The aim is to find the biaxial strain in the (11-20) plane at which the volume per atom of ZnCdSeS (P3m1) reaches 24.463 Å³, within 0.070 Å³. This is determined from Stillinger-Weber calculations in LAMMPS. Only the following settings can be computed: -1.5, 0, +1.5 and +3 %.

The initial run is at 0 %. It gives 23.580 Å³.
So far the result is too low. It is known that stretching a crystal usually gives it more volume. This points to +1.5 % as the next setting, and it gives 24.010 Å³.
The last two runs define a straight line that meets the target at about +3.1 %. Running at the nearest available setting, +3 %, gives 24.448 Å³.
This is within the tolerance, and the search ends here.